## Which of the crystals of space group Pnma that contain boron has the wanted lattice parameter a?

The aim is to find, among 10 crystals of space group Pnma that contain boron, a crystal whose lattice parameter a is 5.2145 Å within 0.0100 Å. We calculate one candidate after another, using PET-OMat-S in UPET.

The mean atomic mass of each candidate is already known and is listed below.

| candidate | mean atomic mass (u) |
|---|---|
| CoB | 34.9 |
| Co3B | 46.9 |
| TiB | 29.3 |
| FeB | 33.3 |
| NiB | 34.8 |
| Fe2NiB | 45.3 |
| MnB | 32.9 |
| Ni3B | 46.7 |
| MnCoB | 41.6 |
| Co2NiB | 46.8 |

Among crystals of space group Pnma that contain boron, a higher mean atomic mass has mostly gone together with a smaller lattice parameter a in earlier results. This helps us decide which candidate to try. Our first choice is FeB. Its lattice parameter a is 5.3730 Å. That is too high, so next comes a crystal with a higher mean atomic mass: CoB, whose mean atomic mass is 34.9 u. It gives 5.2209 Å. With this result inside the tolerance, the search has found its crystal after two runs.